## Share of Te replaced by Se as a control of the lattice parameter c in Te (P3_121)

For Te (P3_121), we seek the share of Te replaced by Se giving a lattice parameter c of 5.6951 Å, with a tolerance of 0.0300 Å, from PBE+D3(BJ) calculations carried out in VASP. Calculations are available only at 0, 33.3, 50, 91.7 and 100 %.

A first run at 50 % returns 5.6060 Å. Since the result falls short of the target and the direction of change is not yet known, a second run follows at 0 %, yielding 5.9853 Å. A straight line through the two most recent points meets the target near 38.3 %. The run at 33.3 %, the nearest possible setting, yields 5.6833 Å. With this, the search for 5.6951 Å is complete after three runs.